**Finding a crystal with a target band gap among crystals that contain sulfur**

The task is to find, among 12 crystals that contain sulfur, a crystal with a band gap of 2.641 eV within 0.070 eV. We calculate one candidate after another with r2SCAN+D3(BJ), using the unnamed plane-wave code.

The following table gives the mean atomic mass for each candidate, which is known before the search.

```
candidate          mean atomic mass (u)
BiTeS2 (C2)                       100.2
HfTiS6 (Pm)                        52.3
ZrHf2S6 (P-3m1)                    71.2
Sn4SeS7 (P3m1)                     64.9
Nb2WMoS8 (Pmm2)                    60.2
ZrHf4Se8S2 (P3m1)                 100.1
ScGaAu2S4 (P-3m1)                  79.6
ReSeS (R3m)                        99.1
H2C5S2N2 (P2_1/c)                  14.0
Ga4TeSe2S (P3m1)                   74.6
H5C9SClO (P-1)                     11.6
H8C13S (P2/c)                       8.9
```

The choice follows a trend from earlier results. In crystals that contain sulfur, the band gap is mostly smaller when the mean atomic mass is higher. For the first candidate, H5C9SClO, we obtain 1.421 eV. Because the result is too low, we move to a lower mean atomic mass and choose H8C13S (8.9 u). Its result is 2.603 eV. This matches 2.641 eV within the tolerance, so the search ends here after two runs.